At what biaxial strain in the (100) plane does the density of Sr2SnO4 (I4/mmm) come to 5.540 g/cm³ (within 0.020 g/cm³)? To find out, we ran PBEsol calculations in VASP. Runs can only be done at the following settings: -2.4, -1.2, 0, +1.2 and +2.4 %.

The first run, at -1.2 %, gives 5.834 g/cm³.

We know that stretching a crystal usually lowers its density. With the current value too high, that points toward +1.2 %, which comes out at 5.634 g/cm³.

A straight line through the last two runs reaches the target at about +2.3 %. The nearest available setting is +2.4 %, which gives 5.534 g/cm³.

The target of 5.540 g/cm³ is met within the tolerance, and the search ends here.